The question is at which pressure the lattice parameter a of Ba2TaBiO6 (P4/mmm) reaches 4.2201 Å, within 0.0030 Å. We answer it with r2SCAN calculations in VASP. The runs can only be carried out at the following settings: 0, 2.5, 5 and 7.5 GPa.

The first run, at 0 GPa, gives 4.2892 Å.

Known from physics: pressure usually shortens the lattice parameters. With the current value too high, the search moves to 2.5 GPa and obtains 4.2656 Å.

A straight line through the last two runs reaches the target at about 7.3 GPa. The nearest available setting is 7.5 GPa, which gives 4.2207 Å.

With this, the target of 4.2201 Å is met within the tolerance, and the search stops.

Below, the runs described in this section are listed in the order in which they were done.

```
pressure (GPa)   a (Å)
0               4.2892
2.5             4.2656
7.5             4.2207
```